# Adjustment of biaxial strain in the (110) plane to meet a band gap specification for MgO (rock salt)

The task is to locate the biaxial strain in the (110) plane at which MgO (rock salt) reaches a band gap of 7.035 eV, with a tolerance of 0.030 eV. Calculations were done with G0W0@PBE in VASP 6.6.1. The crystal structures had been relaxed with PBEsol before these calculations. Only the following settings can be checked: -0.8, 0, +0.8 and +1.6 %.

The first run, at −0.8 %, gives 7.319 eV. Too high at the extreme setting means every candidate left lies on one side of it. The next run uses 0 % and returns 7.217 eV.

From the last two points, a linear estimate places the target at about +1.43 %. The run at +1.6 %, the closest setting, returns 6.818 eV. On a linear estimate the target lies at about +0.73 %. Running at the nearest available setting, +0.8 %, yields 7.019 eV. That is within tolerance of the target, so the search stops here.